Sought here is the biaxial strain in the (001) plane that gives TiSO5 (Pnma) a density of 2.809 g/cm³ within 0.005 g/cm³. The values come from PET-OMAD-S in UPET. At settings other than -1.6, -0.8, 0, +0.8 and +1.6 %, no runs can be done.

First run: 0 %, giving 2.763 g/cm³. The value so far is too low. Since stretching a crystal usually lowers its density, the next run moves to -0.8 %, which gives 2.786 g/cm³.

A straight line through the last two runs reaches the target at about -1.60 %. The nearest available setting, -1.6 %, gives 2.811 g/cm³. The target of 2.809 g/cm³ is met within the tolerance, and the search is complete after three runs.